Screening crystals with the zinc-blende structure by volume per atom

This exercise looks for a volume per atom of 28.467 Å³, within 0.800 Å³, among 12 crystals with the zinc-blende structure. Candidates are run one after the other with revTPSS in VASP. Below, the candidates are listed with their known mean atomic mass.

```
candidate  mean atomic mass (u)
BAs                       42.87
BeSe                      43.99
GePb                     139.91
CdTe                     120.00
MoC                       53.98
PtGe                     133.86
BeTe                      68.31
ZnTe                      96.49
BeS                       20.54
ZnO                       40.69
AlSb                      74.37
CuBr                      71.72
```

For crystals with the zinc-blende structure, earlier results link a higher mean atomic mass to a larger volume per atom in most cases. The choice of candidates follows this rule.

The search begins with BAs, which gives 13.700 Å³. This is too low, so the next candidate has a higher mean atomic mass: CdTe, with 120.00 u. It gives 35.203 Å³. Drawing a straight line through the last two results gives a mean atomic mass of about 95.84 u for the target. Next, then, is ZnTe (96.49 u), with 28.007 Å³. This is the crystal the search was looking for.